**GaAl3N4 (Pm): finding the right biaxial strain in the (001) plane for a target minimum direct gap**

So for GaAl3N4 (Pm), we're looking for the biaxial strain in the (001) plane where the minimum direct gap comes out at 3.224 eV, within 0.020 eV. The runs are LDA, done in ABINIT 10.8.3. The structures weren't relaxed with the same method. That was done beforehand with PBEsol. Runs are possible at 0, +0.75, +1.5 and +2.25 %. That's the full list.

Let's begin at 0 %. We get 3.584 eV. The first run used the extreme setting. Its value came out too high. That leaves one direction. We try +0.75 % and get 3.509 eV. Good direction. Not enough, though. We push on to +1.5 % and get 3.373 eV. A linear estimate from the last two runs says about +2.32 %. Closest available is +2.25 %. It gives 3.225 eV. That is inside the tolerance. We end the search after four runs.